There are 11 crystals that contain gallium to choose from, and the target is a minimum direct gap of 3.03 eV, within 0.10 eV. Each candidate gets its own HSE12s calculation in VASP 6.6.1. The structures themselves come from an earlier relaxation with r2SCAN.

For every candidate, the mean atomic mass is known in advance, as follows.

| candidate | mean atomic mass (u) |
|---|---|
| AlGaSbAs (R3m) | 73.3 |
| GaP (zinc blende) | 50.3 |
| La2AlGaO6 (R-3) | 47.1 |
| Ga4SbAs3 (Amm2) | 78.2 |
| Y2AlGaN4 (P3m1) | 41.3 |
| AlGaIn2N4 (P3m1) | 47.8 |
| Ga3AsP2 (Imm2) | 57.7 |
| AlGaSe5 (I-4) | 70.2 |
| GaInAsN (Pmc2_1) | 68.4 |
| Ga2In2AsP3 (R3m) | 67.1 |
| Sc2AlGaN4 (P3m1) | 30.3 |

Guided by earlier results for crystals that contain gallium, the search relies on the finding that those with a higher mean atomic mass mostly show a smaller minimum direct gap.

First up is Ga4SbAs3, with a result of 0.66 eV.

To bring the value up, a crystal with a lower mean atomic mass is chosen: Ga3AsP2, at 57.7 u. It gives 2.40 eV.

By a linear estimate from the last two results, the target lies near a mean atomic mass of 50.3 u. The closest remaining candidate is GaP, at 50.3 u, which yields 2.92 eV.

The last two points suggest, along a straight line, a mean atomic mass near 48.7 u. Among those left, AlGaIn2N4 is closest at 47.8 u, and its result is 1.67 eV.

Against expectation, AlGaIn2N4 lands further from the target. Clearly mean atomic mass alone does not decide the outcome, and the search continues. Since the value is below the target, Y2AlGaN4 follows, its mean atomic mass of 41.3 u being lower. It returns 2.99 eV.

This is the crystal the search was looking for, found after five runs.